Which of 10 crystals of space group Imm2 that contain oxygen has a formation energy of −0.7569 eV/atom, within 0.0300 eV/atom? We calculate the formation energy one candidate at a time with AM05 in SIESTA 5.4.2.

Earlier calculations provide the following values of mean nearest-neighbour distance for the candidates.

| candidate | mean nearest-neighbour distance (Å) |
|---|---|
| Mg2Zn2SiSnO8 | 1.8891 |
| Al2W2SO7 | 1.8895 |
| Mg2Zn3O5 | 1.9773 |
| BaRu2PbO6 | 2.1151 |
| Zn3Cd2O5 | 2.0165 |
| Al2W2S5O3 | 2.0790 |
| Al2W2S7O | 2.1673 |
| BaCaRu2O6 | 2.0800 |
| Zn3Sn2O5 | 1.9962 |
| BaSrRu2O6 | 2.1066 |

For crystals of space group Imm2 that contain oxygen, those with a larger mean nearest-neighbour distance mostly have a higher formation energy. We use this to choose the next candidate.

The search begins with Al2W2SO7. The result is −2.0200 eV/atom.

Too low. Next is BaRu2PbO6, whose mean nearest-neighbour distance is larger, at 2.1151 Å. The result is −1.4389 eV/atom.

The value is below the target. We move to a larger mean nearest-neighbour distance and try Al2W2S7O (2.1673 Å), which gives −0.7514 eV/atom.

This crystal fits, and the search is done after three runs.